# Tuning the band gap of MgPbS2 (P3m1) by pressure

The question is at which pressure the band gap of MgPbS2 (P3m1) reaches 0.743 eV, within 0.020 eV. Calculations with WC in Elk 10.4.9 answer it. The structures used here come from an earlier relaxation with r2SCAN. Runs are available only at 0, 2, 4 and 8 GPa.

The search starts at 0 GPa. The result is 1.125 eV. The starting setting was the most extreme one available. Its value exceeded the target. Settings on the far side do not exist, so the search moved the other way. With 2 GPa, the value is 1.023 eV. A straight line through the last two results meets the target near 7.5 GPa. The run at 8 GPa gives 0.753 eV. This value lies close enough to the target of 0.743 eV. The search is complete.

The table below lists all runs described above, in the order in which they were made.

```
pressure (GPa)  band gap (eV)
0                       1.125
2                       1.023
8                       0.753
```